Which of these 10 crystals of space group Cm that contain sulfur has a density of 6.45 g/cm³, within 0.10 g/cm³? I calculate the density one candidate at a time, with PBE+D4 in CP2K. The mean atomic mass is known in advance for all candidates:

| candidate | mean atomic mass (u) |
|---|---|
| ZnCd3Te2SeS | 96 |
| BiSb3TeSe2S3 | 96 |
| Mg3CdSe2S2 | 51 |
| BiSb3Te3Se2S | 115 |
| Li3PSe3S | 40 |
| Cu2AuAsSeS3 | 72 |
| Cu2AuAsSe3S | 83 |
| BiSb3Te2Se2S2 | 105 |
| BiSb3Se2S4 | 86 |
| Li3PSeS3 | 28 |

I rely on a trend seen in earlier results for crystals of space group Cm that contain sulfur: a higher mean atomic mass usually means a higher density. I start with BiSb3TeSe2S3. Its density comes out at 6.03 g/cm³. Too low a result was obtained, and the next candidate, BiSb3Te2Se2S2, was picked for its higher mean atomic mass of 105 u. Its result is 6.18 g/cm³. That is below the target. Next is BiSb3Te3Se2S, with a higher mean atomic mass of 115 u. Result: 6.47 g/cm³. This crystal meets the target. Done after three runs.